It is to be determined which of 9 crystals that contain magnesium reaches a minimum direct gap of 1.493 eV, with a tolerance of 0.060 eV. The calculations are run one candidate at a time in GPAW 26.7.0, with SCAN. From earlier calculations, the following values of formation energy are available for the candidates:

\begin{tabular}{lr}
\hline
candidate & formation energy (eV/atom) \\
\hline
BaMg2As2 (P-3m1) & -1.10 \\
Mg2CdAs2 (P-3m1) & -0.46 \\
MgSn2SeS2 (I4/mmm) & -0.74 \\
MgPb2SeS2 (I4/mmm) & -0.87 \\
MgZrTlIr (F-43m) & -0.42 \\
CaMg2As2 (P-3m1) & -1.09 \\
Mg3TeSe2 (I-4m2) & -1.28 \\
MgZrInIr (F-43m) & -0.67 \\
SrMg2As2 (P-3m1) & -1.12 \\
\hline
\end{tabular}

For crystals that contain magnesium, earlier results indicate that the minimum direct gap is mostly smaller when the formation energy is higher. This trend was applied when selecting candidates.

The first candidate is Mg3TeSe2, for which 2.730 eV is obtained.

Too high a value is found, so the search moves to a higher formation energy. For MgZrInIr, with -0.67 eV/atom, 1.526 eV is obtained.

With this, the sought crystal is found, and no further candidates were calculated.